Target: a density of 5.290 g/cm³ for K2Ag4S3 (C2/m), within 0.020 g/cm³. Setting varied: share of K replaced by Na. Method: PET-OMAD-S in UPET. Only the settings 0, 25, 50, 75 and 100 % can be used here, so any value in between has to be judged from these runs.

We start at 25 %. This gives 5.119 g/cm³. That is too low, and a single run does not tell us which way to move. A second run at 0 % gives 5.084 g/cm³. That moved away from the target. We switch to the other side and run at 50 %, which gives 5.195 g/cm³.

The last two runs suggest, by a straight line, a setting of about 93 %. At 100 %, the closest available, the result is 5.400 g/cm³. Drawing a straight line through the last two results, the target falls at about 73 %. The nearest setting we can use is 75 %. It gives 5.301 g/cm³. This falls inside the tolerance, so no further runs are needed. In total the search took five runs.